# Which of the crystals of 5 elements has the desired band gap?

Among 8 crystals of 5 elements, the search is for a crystal with a band gap of 1.257 eV, allowing 0.070 eV. Each candidate's band gap is computed in turn with PBE in CP2K 2026.2. Each candidate's mean atomic mass is known from the outset and appears in the table below.

| candidate | structure | mean atomic mass (u) |
|---|---|---|
| ScHfTiCuO6 | R3 | 43.1 |
| Mg2TlHgPt2Si2 | P3m1 | 112.5 |
| HfSi2Ge2SnN8 | Pm | 43.6 |
| AlInCu2W4O16 | C2 | 52.5 |
| BaSrTiSnO6 | Pmmm | 48.8 |
| BaSrTiPbO6 | F-43m | 57.6 |
| ScGa2In3Cu6O12 | P-31m | 45.9 |
| Sc3ZrHf2FeTe2 | Amm2 | 99.3 |

Earlier results for crystals of 5 elements show that those with a higher mean atomic mass mostly have a smaller band gap, and this guides the choice among the candidates.

1. The first candidate is AlInCu2W4O16, whose band gap comes out as 0.901 eV.
2. The last result lies below the target, which points to a crystal with a lower mean atomic mass. ScHfTiCuO6, at 43.1 u, produces 1.292 eV.

That matches the target of 1.257 eV, so this crystal is the one being looked for.